Which of these 12 crystals with the rock-salt structure has a band gap of 5.171 eV, within 0.200 eV? The band gap is calculated with HSE06@PBE in GPAW 26.7.0, one candidate at a time. Before these calculations, all structures had been relaxed with r2SCAN. The mean atomic mass of each candidate is already known and listed below.

<table>
<tr><th>candidate</th><th>mean atomic mass (u)</th></tr>
<tr><td>NaI</td><td>74.9</td></tr>
<tr><td>InCl</td><td>75.1</td></tr>
<tr><td>LiBr</td><td>43.4</td></tr>
<tr><td>RbBr</td><td>82.7</td></tr>
<tr><td>CaSe</td><td>59.5</td></tr>
<tr><td>AgCl</td><td>71.7</td></tr>
<tr><td>RbCl</td><td>60.5</td></tr>
<tr><td>MgS</td><td>28.2</td></tr>
<tr><td>KBr</td><td>59.5</td></tr>
<tr><td>LiF</td><td>13.0</td></tr>
<tr><td>AlN</td><td>20.5</td></tr>
<tr><td>NaBr</td><td>51.4</td></tr>
</table>

For crystals with the rock-salt structure, earlier results point to a simple pattern: the mean atomic mass and the band gap tend to move in opposite directions. A higher mean atomic mass mostly means a smaller band gap, and the choice follows from that.

A first calculation for LiBr yields a band gap of 6.190 eV. That is too high, so the next candidate has a higher mean atomic mass: NaBr, with 51.4 u. It gives 5.302 eV. So this is the crystal in question, and the search stops after two runs.